This search looks for the biaxial strain in the (001) plane that brings the band gap of HfZnCu2S4 (I-42m) to 2.387 eV within 0.005 eV, using the unnamed code with HSE06. The geometries going into these calculations come from a prior relaxation with r2SCAN. Only the following settings are available for runs: -0.8, 0, +0.8 and +1.6 %.

The first run, at 0 %, gives 2.404 eV. Too high so far. A second run at -0.8 % will show which direction to take, and it gives 2.423 eV. The last two results, joined by a straight line, point to about +0.72 %. Running at the nearest available setting, +0.8 %, gives 2.386 eV. This is within the tolerance of the target, so the search stops here.